We seek a crystal among 12 crystals of four elements with a maximum zone-centre phonon frequency without LO shift of 524.9 cm⁻¹, within 20.0 cm⁻¹. The maximum zone-centre phonon frequency without LO shift is computed for one candidate at a time. The calculations use SevenNet-0 in SevenNet 0.13.0.

The table gives the bulk modulus for each candidate. These values come from earlier calculations.

```
candidate	bulk modulus (GPa)
In5SbAs2P2 (R3m)	42
Sr2InPO6 (Fm-3m)	156
Ga6Sb2AsP3 (Pm)	56
LaYGa2O6 (P-3m1)	152
ZrTiMn2O6 (R3)	133
GaIn2BAs4 (Pm)	54
AlGa2SbAs2 (P3m1)	53
ZrHfIr6B (P4mm)	266
Al2Ga5Sb4As3 (R3m)	47
Na2ZnSnO4 (C2/m)	103
TiMo2CN2 (P-6m2)	309
Zn3HgSe2S2 (P3m1)	56
```

For crystals of four elements, bulk moduli and maximum zone-centre phonon frequencies without LO shift mostly rise together in earlier results. So a higher bulk modulus points to a higher maximum zone-centre phonon frequency without LO shift. The choice follows this rule.

The first calculation is for LaYGa2O6. It yields 697.3 cm⁻¹. Too high. The next candidate needs a lower bulk modulus. We take Zn3HgSe2S2, at 56 GPa. The result is 292.1 cm⁻¹. Draw a straight line through the last two points. It meets the target near a bulk modulus of 111 GPa. Na2ZnSnO4 is closest, at 103 GPa, and yields 525.3 cm⁻¹. The result meets 524.9 cm⁻¹. So this crystal is the answer.